The question here is which of 13 crystals of four elements has a minimum direct gap of 1.72 eV, within 0.20 eV. The minimum direct gap is calculated one candidate at a time with PBEsol in Quantum ESPRESSO 7.5. The following table lists the candidates together with their known mean atomic mass.

| candidate | mean atomic mass (u) |
|---|---|
| ScAlCdO4 (R3m) | 35.5 |
| YAlIn2N4 (I4/mmm) | 50.2 |
| BaW2PbO8 (I-4) | 70.0 |
| LiTa2HO6 (R3) | 46.6 |
| GaInCu2O4 (R-3m) | 47.0 |
| VCd2BO6 (R3) | 38.3 |
| La2ScAlO6 (R-3) | 44.6 |
| Y2GaInS6 (P-6m2) | 55.5 |
| BaSrTi2O6 (Fm-3m) | 41.7 |
| La2TiZnO6 (Fm-3m) | 48.7 |
| Al5In2Sb5P2 (Cm) | 73.9 |
| CdAg2SiTe4 (I-42m) | 108.3 |
| Ba2CdB6O12 (R-3) | 30.7 |

The choice of candidates is guided by earlier results for crystals of four elements, in which a higher mean atomic mass mostly came with a smaller minimum direct gap. For YAlIn2N4, the first crystal calculated, the result is 0.66 eV. The result lies below the target. We therefore move to a lower mean atomic mass and calculate ScAlCdO4 (35.5 u), which yields 1.74 eV. This is the crystal that was looked for, so the search ends here.